### Search over biaxial strain in the (100) plane for a prescribed mean nearest-neighbour distance in K2MnPI (Ima2)

Calculations with MACE-MPA-0 in MACE were used to find the biaxial strain in the (100) plane that brings the mean nearest-neighbour distance of K2MnPI (Ima2) to 2.9125 Å within 0.0020 Å. The computed settings are restricted to 0, +1, +2 and +3 %.

The first run, at +1 %, gives 2.8884 Å. Because stretching a crystal usually moves its atoms apart and the present value is too low, setting +3 % was taken next. It gave 2.9125 Å. The result agrees with the target of 2.9125 Å within the tolerance, so no further runs were made.